Finding the pressure that gives Ga2TeSe (R3m) a chosen density

At which pressure does the density of Ga2TeSe (R3m) reach 5.61 g/cm³, to within 0.05 g/cm³? Calculations with PBE+D3(BJ) in VASP answer this. The choice is restricted to 0, 2, 4 and 8 GPa.

The search begins at 0 GPa, which gives 5.29 g/cm³. The value so far is too low. Since pressure raises the density, the next setting is 4 GPa, on the side this points to. It gives 5.84 g/cm³.

On a linear estimate the target lies at about 2.3 GPa. The nearest setting that can be used is 2 GPa. It gives 5.60 g/cm³. That meets the target of 5.61 g/cm³ within the tolerance, so no further runs are needed.